To identify which of 8 crystals that contain nickel has a density of states at the Fermi level of 0.282 states/eV per atom, within 0.020 states/eV per atom, candidates are calculated singly with PBEsol in SIESTA.

Previously calculated values of volume per atom are as follows.

| candidate | structure | volume per atom (Å³) |
|---|---|---|
| NiPtSiGe | Pmn2_1 | 14.232 |
| GaNi2Cu2Ag3 | Pmmm | 13.486 |
| NiCu | R-3m | 10.738 |
| MgInNi2 | Heusler | 14.341 |
| HfNi2 | cubic Laves | 13.161 |
| Ni2AsP | C2/m | 13.156 |
| TiTaAl4Ni2 | Pmm2 | 14.193 |
| FeNi3 | Cu3Au type | 10.618 |

The choice of candidates follows a trend seen in earlier results for crystals that contain nickel, where a larger volume per atom mostly goes with a lower density of states at the Fermi level. The search starts with FeNi3, which gives 0.759 states/eV per atom. The result is too high. The next candidate, NiPtSiGe, has a larger volume per atom (14.232 Å³) and gives 0.284 states/eV per atom. This lies inside the tolerance, which identifies this crystal as the one sought.